# Searching among crystals of three elements for a target band gap

Which of 13 crystals of three elements has a band gap of 2.777 eV, to within 0.200 eV? We calculate the band gap with PW91 in GPAW, one candidate at a time. The geometries used here come from an earlier relaxation with PBEsol.

The mean atomic mass is already known for every candidate and is listed below.

```
candidate  structure  mean atomic mass (u)
LuSeF           R-3m                 90.98
ZrTi2O6           C2                 31.44
Mo2Si3Ge        Amm2                 58.13
HfFeGe         P-62m                102.32
Al4Ni3Pt          R3                 59.89
In2Si2O7        C2/m                 36.16
ZrTiO4          P2/c                 33.85
MgZnSe2          R3m                 61.91
MnFePt          P3m1                101.95
ZrSiO4            C2                 30.55
PtWO4           Cmmm                 73.82
CsLuCl4         R-3m                 74.95
GeSn6C            Pm                 99.61
```

The choice is guided by what earlier results show for crystals of three elements, namely that a higher mean atomic mass mostly comes with a smaller band gap.

For the first candidate, HfFeGe, the calculation gives 0.000 eV. The value is below the target, so we turn to a crystal with a lower mean atomic mass. For MgZnSe2, at 61.91 u, the result is 1.642 eV. A linear estimate based on the last two results suggests a mean atomic mass of about 33.98 u. We therefore calculate ZrTiO4, whose mean atomic mass of 33.85 u is the nearest remaining, and find 2.833 eV. That matches 2.777 eV within the tolerance, so this crystal is the one sought, found after three runs.